### Matching a wanted maximum zone-centre phonon frequency without LO shift among crystals of space group P3m1

To find a maximum zone-centre phonon frequency without LO shift of 436.7 cm⁻¹, within 20.0 cm⁻¹, among 11 crystals of space group P3m1, we calculate the maximum zone-centre phonon frequency without LO shift of single candidates in turn, with SevenNet-l3i5 in SevenNet. Earlier calculations give the following values of bulk modulus for the candidates.

```
candidate   bulk modulus (GPa)
Hg4SeS3                   46.8
ZrHfWN3                  300.8
HfGe3Sn4                  55.4
TiV4CN4                  327.8
CsRbGeF6                  13.0
AlGa4InSb6                33.2
SiGe3Sn2                  54.0
TiGeC2                   174.2
Si5Sn7                    53.3
Al2BSb2As                 56.6
Si7Ge5                    82.0
```

Among crystals of space group P3m1, a higher bulk modulus has mostly gone together with a higher maximum zone-centre phonon frequency without LO shift in earlier results, and this guides our choice. First we calculate ZrHfWN3 and find 509.4 cm⁻¹. The result is above the target. We therefore try TiGeC2, with a lower bulk modulus of 174.2 GPa, and obtain 645.9 cm⁻¹. Contrary to the rule of thumb, TiGeC2 took us further from the target. The bulk modulus is evidently not the only factor, so we carry on. Since we are above the target, we choose a crystal with a lower bulk modulus. Si5Sn7, at 53.3 GPa, gives 394.2 cm⁻¹. By a straight-line estimate, we want a bulk modulus of about 73.7 GPa. The remaining candidate closest to this is Si7Ge5, at 82.0 GPa, and it gives 440.8 cm⁻¹. Si7Ge5 meets the target with 440.8 cm⁻¹, close enough to 436.7 cm⁻¹, after four runs.